**Exercise: searching crystals that contain magnesium for a wanted maximum zone-centre phonon frequency without LO shift**

We have 9 crystals that contain magnesium. We look for one with a maximum zone-centre phonon frequency without LO shift of 251.2 cm⁻¹, within 10.0 cm⁻¹. Each candidate is calculated separately with PET-OMat-S, using UPET 0.3.1. We start from the mean atomic mass, which is known for all candidates:

```
candidate    structure  mean atomic mass (u)
LuMgGa3In3       P-4m2                    94
MgZn2SeS2        I-4m2                    50
Mg2Mn6CN        P4/mmm                    40
Mg2TeS          P6_3mc                    52
Mg2Be2TeSe3        R3m                    54
LiMgSb          P6_3mc                    51
MgPb5Te3Se3       P3m1                   140
MgCuO2           P-6m2                    30
MgRhAs2            R3m                    69
```

To choose, we look at earlier results for crystals that contain magnesium. There, a lower maximum zone-centre phonon frequency without LO shift mostly goes with a higher mean atomic mass.

Start with MgZn2SeS2. Its maximum zone-centre phonon frequency without LO shift is 349.9 cm⁻¹.

The value exceeds the target. Next is Mg2Be2TeSe3, with a higher mean atomic mass, namely 54 u. The calculation gives 524.0 cm⁻¹.

For Mg2Be2TeSe3 the value moved the wrong way. The rule of thumb fails here. The mean atomic mass alone does not decide the result. We continue. We are too high. A crystal with a higher mean atomic mass should help. LuMgGa3In3 has 94 u and gives 182.4 cm⁻¹.

We are too low. A crystal with a lower mean atomic mass should help. MgRhAs2 has 69 u and gives 249.8 cm⁻¹.

This crystal meets the target of 251.2 cm⁻¹. We stop after four runs.